Biaxial strain in the (001) plane as a means of setting the density of InSb (zinc blende)

We determine the biaxial strain in the (001) plane at which the density of InSb (zinc blende) reaches 5.877 g/cm³ to within 0.020 g/cm³, using LDA calculations performed with VASP. Calculations could be carried out only at -1.5, 0, +1.5 and +3 %.

We begin at 0 %, which gives 5.829 g/cm³.
The current value is too low. As stretching a crystal usually lowers its density, the appropriate next setting is −1.5 %, for which the calculation returned 5.909 g/cm³.
The search concludes without a suitable setting. Between the neighbouring settings −1.5 % and 0 % the result passes through the target of 5.877 g/cm³, yet neither value is within the tolerance. Of the two, −1.5 % comes closest, with 5.909 g/cm³, and a linear estimate places the target at roughly −0.9 %.